**What share of Ga replaced by Sn gives GaPt3 (Cu3Au type) the density we are after**

The aim was a density of 18.49 g/cm³ for GaPt3 (Cu3Au type), within 0.02 g/cm³, by adjusting the share of Ga replaced by Sn. All runs were PBEsol calculations in VASP. Bear in mind that the only settings available for runs are 0, 33.3, 66.7 and 100 %.

At 33.3 %, the starting point, the result was 18.37 g/cm³. Since the result is below the target and one run says nothing about the direction, I ran a second calculation at 66.7 %, which came to 18.27 g/cm³.

The value moved away from the target, so I went back the other way to 0 % and got 18.49 g/cm³. That falls within the tolerance, so no further runs were needed.

I've listed every run below in the order it was carried out.

```
share replaced (%)  density (g/cm³)
33.3                          18.37
66.7                          18.27
0                             18.49
```